Which of 11 phosphorus-doped crystals has a substitution energy of 4.5 eV, within 0.2 eV? To answer this, the substitution energy is computed for each candidate in turn, with MACE-MPA-0 in MACE.

The change in volume per atom of each candidate, known from earlier calculations, is listed in the following table.

```
candidate   crystal structure                                                             defect  change in volume (%)
CaS               zinc blende                                          P-doped, cell of 32 atoms                  0.68
AlAgO2                 Pna2_1                                          P-doped, cell of 32 atoms                  3.42
Ca3CdO4                  Cmmm                                          P-doped, cell of 32 atoms                  4.80
Mg2ZnCdO4              P4/mmm                                          P-doped, cell of 32 atoms                  4.36
Cd3Te2Se                 P3m1                                          P-doped, cell of 36 atoms                 −0.91
TiTaC2                   R-3m                                          P-doped, cell of 28 atoms                  2.81
HfTiS4                     Pc                                          P-doped, cell of 24 atoms                  0.31
Si11Sn                   P3m1                                          P-doped, cell of 48 atoms                 −0.55
ZnCd4Se2S3                R3m                                          P-doped, cell of 30 atoms                  0.14
Si2Ge2SnC                P3m1  P-doped, −2% biaxial strain in the (0001) plane, cell of 24 atoms                 −0.56
Ca2SnO4                  Pbam                                          P-doped, cell of 28 atoms                  5.18
```

The choice was guided by a trend found in earlier results for phosphorus-doped crystals: where the change in volume per atom is larger, the substitution energy is mostly higher as well. The first candidate is P-doped Mg2ZnCdO4, with a calculated substitution energy of 6.2 eV. The result lies above the target, so P-doped TiTaC2, whose change in volume per atom is smaller at 2.81 %, is calculated next. It yields 0.9 eV. By a straight line through the last two points, the target corresponds to a change in volume per atom of about 3.86 %. P-doped AlAgO2, with 3.42 %, is the closest of the remaining crystals and gives 4.4 eV. This crystal is therefore the one sought.